# Identifying a crystal with a specified mean nearest-neighbour distance among crystals that contain hafnium

Among 12 crystals that contain hafnium, we searched for one with a mean nearest-neighbour distance of 2.055 Å to within 0.030 Å. Each candidate was calculated in turn with PBE as implemented in GPAW 26.7.0.

The table below gives the known mean atomic mass for each candidate.

| candidate | mean atomic mass (u) |
|---|---|
| HfTaVC2 (R3m) | 87 |
| HfTiO4 (Pnc2) | 48 |
| Hf2Si3GeN8 (Cm) | 45 |
| HfV2O6 (P-3m1) | 42 |
| HfMoO5 (I4mm) | 51 |
| HfRhGe (P-62m) | 118 |
| HfTiO4 (P2_1/c) | 48 |
| Hf3NbC4 (Pm-3m) | 85 |
| HfTiSi2O8 (I-4m2) | 34 |
| Zr2HfTiO8 (I-42m) | 45 |
| Hf2Cu (cubic Laves) | 140 |
| HfTiPb2O6 (P4mm) | 74 |

The search is guided by a trend seen in earlier results for crystals that contain hafnium. In these, a higher mean atomic mass is mostly accompanied by a larger mean nearest-neighbour distance.

The first calculation, for Zr2HfTiO8, gave 1.987 Å. Since the value was below the target, we chose a crystal with a higher mean atomic mass. The choice was HfMoO5, at 51 u, which gave 1.865 Å. The value for HfMoO5 moved away from the target, which the rule of thumb did not predict. Other factors besides the mean atomic mass are involved. With the result below the target, we turned to Hf3NbC4, whose mean atomic mass of 85 u is higher. It yielded 2.305 Å. The last two results define a straight line that reaches the target at a mean atomic mass of about 66 u. The nearest remaining candidate, HfTiPb2O6 with 74 u, gave 2.058 Å. It is therefore the crystal that was looked for. The search required four runs.